The aim is to find the share of Pb replaced by Mg at which the maximum zone-centre vibration frequency of PbS (rock salt) comes to 101.66 cm⁻¹, within 10.00 cm⁻¹. Calculations with PET-OMAD-S in UPET are used for this. The available settings are limited to 0, 25, 75 and 100 %, and no runs can be made at other values.

The search begins at 25 %, with a result of 156.23 cm⁻¹. The result exceeds the target. To find which way to go, a further run is made at 75 %, which gives 263.82 cm⁻¹. Since the last step went in the wrong direction, 0 % is tried next. The result is 105.60 cm⁻¹. This value meets the tolerance, and no further runs are needed.